For GaAs (wurtzite), the pressure is sought at which the density comes to 5.127 g/cm³, with a tolerance of 0.020 g/cm³. Each run uses GFN1-xTB as implemented in tblite 0.8.0. The available runs are restricted to the settings 0, 1.5, 3, 4.5 and 6 GPa.

The first run, at 0 GPa, gives 4.988 g/cm³.

It is known that pressure raises the density. With the present value too low, the appropriate next setting is 1.5 GPa, and it gives 5.125 g/cm³.

With this result the target of 5.127 g/cm³ is met within the tolerance, and the search ends.